The search described below seeks the biaxial strain in the (0001) plane at which Zr5Al2C3 (R-3m) has a density of states near the Fermi level of 0.34 states/eV per atom, within 0.01 states/eV per atom, with every run done with PBEsol in Quantum ESPRESSO 7.5. Runs are available at -4.5, -3, -1.5 and 0 % and at no other settings, which means the setting in question can only be one of these.

Starting at −4.5 %, the calculation gives 0.40 states/eV per atom. The first run sat at one end of the available settings, and its value came out too high. That left settings on one side only, so the search moved to −3 %, which gave 0.34 states/eV per atom. This satisfies the tolerance, and the search is complete.